At which pressure does the band gap of ScInSi2O7 (C2) come to 6.007 eV, within 0.020 eV? This was determined from mBJ calculations in VASP. Prior to these calculations, the geometries were relaxed using another method, PBEsol. The available settings are limited to 0, 3, 6 and 12 GPa.

A first calculation was made at 0 GPa, giving 5.801 eV. 6 GPa was taken next, giving 6.002 eV. This follows because the first run, made at an extreme setting, was too low, so only settings on one side were left. This falls within the tolerance, so the search is complete after two runs.